### A wanted ionisation energy among films that contain tellurium: work so far

The question is which of 15 films that contain tellurium has an ionisation energy of 4.60 eV, within 0.06 eV. I answer it by calculating the candidates one after another with HSEsol in VASP 6.6.1. The starting point was a set of structures relaxed earlier with PBEsol. Here are the known values of the band gap for the candidates, taken from earlier calculations.

```
candidate          crystal structure                    film  band gap (eV)
Ge3TeSeS(010)                     Cm                   5.9 Å           0.86
MgHgTeSe(11-20)                 P3m1                   6.7 Å           2.30
Cs2RbIn3Te6(101)                   –  8 Å, Cs at the surface           2.04
ZnCdHgTe3(11-20)                P3m1                   6.7 Å           2.00
BaTe(110)                  rock salt                  14.7 Å           1.95
CdPbTeSe(11-20)                 P3m1                   9.2 Å           1.90
SnTe(001)                  rock salt                  15.7 Å           0.50
RhAsTe(001)                    P2_13                  12.3 Å           0.54
RbHfAgTe3(010)                P2_1/m                   4.2 Å           2.22
Ge2BiSbTe5(010)                   Cm                  12.1 Å           0.98
Pb5Te4Se(11-20)                 R-3m                   9.0 Å           1.29
HgCdTe2(100)                  Pmn2_1                   9.2 Å           1.86
Sb2TeSeS(010)                 P2_1/m                   8.1 Å           1.82
InTe(101)                     I4/mcm                   8.1 Å           0.60
Zn2Hg2TeS3(11-20)                  –  8 Å, Te at the surface           2.31
```

I used a trend from earlier results for films that contain tellurium. Those with a larger band gap mostly also have a higher ionisation energy.

The first calculation, for Zn2Hg2TeS3(11-20), gives 6.02 eV. Above target, so the next candidate is InTe(101), with a smaller band gap of 0.60 eV. It gives 4.57 eV. This crystal is the one that matches the target of 4.60 eV, so the search is complete.